The question considered here is the strain along [100] under uniaxial stress at which Zn2Hg2TeSe3 (Pm) attains a uniaxial stress of 1.745 GPa, with a tolerance of 0.200 GPa. Calculations with PET-OMAD-S, carried out in UPET 0.3.1, are used to answer it. Calculations are available only at -2.4, -1.2, +1.2 and +2.4 %.

Starting at −2.4 %, the calculation gives −1.850 GPa. The value obtained so far is too low. Since more stretching needs more tensile stress, the next setting is +1.2 %, which gives 0.893 GPa. A straight line through the last two runs reaches the target at about +2.3 %. The nearest available setting lies at +2.4 %, where the result is 1.776 GPa. The result meets the target of 1.745 GPa within the tolerance, so the search stops after three runs.